The question is which biaxial strain in the (0001) plane brings the maximum zone-centre phonon frequency without LO shift of HfTiS4 (P-3m1) to 347.02 cm⁻¹ within 2.00 cm⁻¹. I calculate this with PBE+D3(BJ) in GPAW 26.7.0. The available settings are -2, -1, 0, +1 and +2 %, and I have no runs between them.

The run at 0 % comes first and gives 357.59 cm⁻¹.

The value is too high. With only one run the direction is unknown, so I try −1 % next, which gives 367.19 cm⁻¹.

From a straight line through the last two points, the target should lie at about +1.1 %. The closest setting I can use is +1 %, and it gives 348.10 cm⁻¹.

This result is within the tolerance, which ends the search after three runs.